### The biaxial strain in its plane at which PdPtS4 (single layer) attains a prescribed mean nearest-neighbour distance

The biaxial strain in its plane is varied until the mean nearest-neighbour distance of PdPtS4 (single layer) lies within 0.0020 Å of 2.4065 Å. The mean nearest-neighbour distance is obtained with PET-MAD-S 1.6 in UPET 0.3.1. Only the settings -3, -1.5, 0, +1.5 and +3 % are available for calculation.

The first run, at 0 %, gives 2.3870 Å. The last result was too low. The relevant physical fact is that stretching a crystal usually moves its atoms apart. Accordingly, +1.5 % was chosen next. This run gave 2.3959 Å. A straight line through the last two runs reaches the target at about +3.3 %. The nearest available setting is +3 %, which gives 2.4055 Å. This is within the tolerance. The search is complete.